Which of the crystals of two elements has the effective hole mass I need

Goal: find which of 12 crystals of two elements comes to an effective hole mass of 3.605 mₑ, within 0.100 mₑ. I ran AM05 in SIESTA 5.4.2, one candidate after another.

The table below gives the band gap of each candidate, taken from earlier calculations.

| candidate | structure | band gap (eV) |
|---|---|---|
| CaO | rock salt | 3.6 |
| Al2O3 | C2/m | 4.4 |
| Na2Te | antifluorite | 2.1 |
| Li3N | P6/mmm | 1.0 |
| Li2Se | Pn-3m | 2.5 |
| GaP | wurtzite | 1.3 |
| TiO2 | rutile | 1.8 |
| PbS | rock salt | 0.4 |
| PbTe | rock salt | 0.8 |
| TiO2 | C2/m | 2.8 |
| Au2Se | Pn-3m | 1.7 |
| Nb2O5 | Pmmn | 2.0 |

For crystals of two elements, earlier results point to a pattern: a larger band gap usually comes with a larger effective hole mass. That is what I went by here. I began with Li3N and got 1.367 mₑ. Too low. I moved to TiO2 (C2/m), whose band gap is larger at 2.8 eV, and got 3.663 mₑ. That is close enough to 3.605 mₑ, so the search ends with this crystal.